# Which of the films that contain lithium has the wanted ionisation energy

Our target is an ionisation energy of 5.346 eV, with a tolerance of 0.090 eV, somewhere among 11 films that contain lithium. We calculate the candidates one by one with PBEsol in Quantum ESPRESSO. We start from the band gap of the candidates, taken from earlier calculations and collected in the table below.

```
candidate         crystal structure    film  band gap (eV)
Ba2LiReO6(110)                Fm-3m   8.6 Å          1.663
Li5BrCl4(010)                  Immm   7.7 Å          4.826
CaLi2SiO4(100)                I-42m   7.6 Å          3.729
Na2LiN3O6(010)                 Imm2  15.4 Å          2.140
LiNbS3(11-20)                   R-3   9.2 Å          0.810
LiNbS2(10-10)              P6_3/mmc   5.8 Å          0.148
LiCuBr2(100)                 Pmn2_1   6.0 Å          2.360
LiNbO2(11-20)              P6_3/mmc   7.2 Å          0.333
Li2TaNbO6(11-20)                R-3  10.3 Å          3.150
LiScO2(001)                P4_12_12   4.9 Å          3.248
LiAlF4(110)                   P-43m   8.8 Å          6.606
```

Earlier results for films that contain lithium show that those with a larger band gap mostly have a higher ionisation energy. This guides which candidate to try next.

We start with LiAlF4(110), which gives 9.654 eV. Too high, so we choose a smaller band gap. The next candidate is Na2LiN3O6(010) (2.140 eV), which gives 5.027 eV. A straight line through the last two results puts the target at a band gap of about 2.448 eV. Of the candidates left, LiCuBr2(100) comes nearest (2.360 eV), and it gives 5.283 eV. That settles it after three runs: this crystal is the one we were looking for.